To find the biaxial strain in the (001) plane that brings the volume per atom of TiO2 (C2/m) to 11.59 Å³ (tolerance 0.02 Å³), we ran a series of PBEsol calculations in VASP 6.6.1. Within this study, runs can be made at -3, -2, -1 and 0 % and at no other setting.

Our initial setting of 0 % gives 11.84 Å³. At this stage the result was too high. It is known that stretching a crystal usually gives it more volume, so -1 % was chosen next, giving 11.70 Å³. From a straight line through the two most recent points, the target lies at roughly -1.8 %. At -2 %, the closest setting available, we obtain 11.58 Å³. This lies within the tolerance, and the search for 11.59 Å³ ended after three runs.